Finding the strain along [001] under uniaxial stress that gives LaIrGe (I4_1md) a chosen mean nearest-neighbour distance

In this example, the question is at which strain along [001] under uniaxial stress the mean nearest-neighbour distance of LaIrGe (I4_1md) reaches 2.636 Å, within 0.002 Å. To answer it, we run calculations with PBEsol in VASP 6.6.1. Before you choose, check which settings are available. The calculations exist only for -1.6, -0.8, 0, +0.8 and +1.6 %.

As a first run, we take +1.6 %. This gives 2.676 Å. So far the value is too high. Since stretching a crystal usually moves its atoms apart, the next setting should lie on the side this points to, so we try 0 %. It gives 2.654 Å. Next, we draw a straight line through the last two points. It meets the target near -1.31 %, so we run at -1.6 %, the closest setting, and get 2.636 Å. Here the result matches the target of 2.636 Å within the tolerance, and the search ends.